Calculations with PET-OMAD-S in UPET were used to find the share of Cl replaced by Br at which the Debye temperature of RbCl (rock salt) came to 173.6 K, to within 2.0 K. Runs were available for 0, 25, 50, 75 and 100 %, and only for these.

A first run was made at 100 %. It gave 136.3 K. The first run used a setting at one end of the range and gave a value that was too low. The search therefore moved to the only side left and tried 50 %, which gave 154.0 K. A further step in the same direction, to 25 %, gave 163.2 K. The direction was right but the target was not yet reached, so a run at 0 % followed, giving 173.7 K. The result lay within the tolerance of the target, so no further runs were made.